**Dependence of the maximum zone-centre phonon frequency without LO shift of Li2CdSnS4 (Pmn2_1) on biaxial strain in the (001) plane**

Calculations with PBEsol in the unnamed plane-wave code were used to find the biaxial strain in the (001) plane at which Li2CdSnS4 (Pmn2_1) has a maximum zone-centre phonon frequency without LO shift of 370.24 cm⁻¹, within 1.00 cm⁻¹. Only the settings 0, +1.2, +2.4 and +3.6 % can be computed.

The initial run at +1.2 % resulted in 388.04 cm⁻¹. Since one run alone gives no direction and the value was too high, a second run followed at 0 %. It yielded 397.22 cm⁻¹.

From the last two runs, a linear estimate puts the target at about +3.5 %. The run at the nearest setting, +3.6 %, yielded 370.57 cm⁻¹. This meets the tolerance. In total, the search required three runs.